The candidates are 13 crystals of space group I4mm. The goal is a maximum zone-centre phonon frequency without LO shift of 372 cm⁻¹, within 20 cm⁻¹. We calculate the maximum zone-centre phonon frequency without LO shift of one candidate after another, with PET-OMat-S in UPET. For every candidate, the mean atomic mass is already available:

| candidate | mean atomic mass (u) |
|---|---|
| Fe2Co2Ni | 57.6 |
| AlCoNi | 48.2 |
| Fe2NiPt2 | 112.1 |
| BaHfCuO4 | 63.3 |
| BaHfNiO4 | 62.6 |
| Ca3CrReSe7 | 75.9 |
| SrPtSi3 | 73.4 |
| TiVHg | 99.8 |
| LaNi2SiSn | 80.6 |
| ScAlGaN3 | 30.6 |
| GdCo2GeSn | 93.3 |
| GaNiSn | 82.4 |
| Sc3AlInN5 | 34.7 |

For crystals of space group I4mm, those with a higher mean atomic mass mostly have a lower maximum zone-centre phonon frequency without LO shift. This guides the choice.

We begin with Sc3AlInN5 and get 757 cm⁻¹.

This is too high, so we need a higher mean atomic mass. GaNiSn has 82.4 u. Its result is 158 cm⁻¹.

Linear estimate for the mean atomic mass: about 65.4 u. Nearest remaining candidate: BaHfCuO4, with 63.3 u. Result: 616 cm⁻¹.

Draw a straight line through the last two results. It meets the target at a mean atomic mass of about 73.5 u. So we try SrPtSi3, whose mean atomic mass is 73.4 u. It gives 359 cm⁻¹.

This crystal fits. The search stops here.